For AlGa2N3 (Imm2), the aim was to find the biaxial strain in the (001) plane at which the minimum direct gap reaches 2.37 eV, to within 0.01 eV. The calculations were made with rev-vdW-DF2 in VASP. Runs are possible only at the following settings: 0, +0.5, +1 and +1.5 %.

The first run, at 0 %, gave 2.39 eV. With the extreme setting of the first run giving too high a result, every remaining candidate lay on a single side of it. Of these, +1 % was tried next, and the calculation returned 2.34 eV. A linear estimate based on the last two runs gives about +0.40 %, so I took the nearest available setting, +0.5 %. It gave 2.37 eV. As this is within the tolerance, no further runs were needed. The search took three runs in total.